**Finding the biaxial strain in the (001) plane that gives In2AuSb2 (P-1) a target strain normal to the plane**

Search for In2AuSb2 (P-1): at what biaxial strain in the (001) plane is the strain normal to the plane equal to -0.626 %, within 0.100 %? Each run is a PBEsol calculation in VASP. Runs are available only at -1.5, -0.75, +0.75 and +1.5 %.

The first run is at -1.5 %. It gives 0.801 %.

Current value: too high. It is known that a crystal that is stretched in a plane usually gets thinner across it. That points to -0.75 %, which gives 0.517 %.

By a straight line through the last two results, the target lies near +2.27 %. So the next run is at +1.5 %. It gives -1.182 %.

A linear estimate from the last two runs puts the target at about +0.76 %. The next run is at +0.75 %, the nearest setting. Result: -0.588 %.

That is close enough to -0.626 %. Search done after four runs.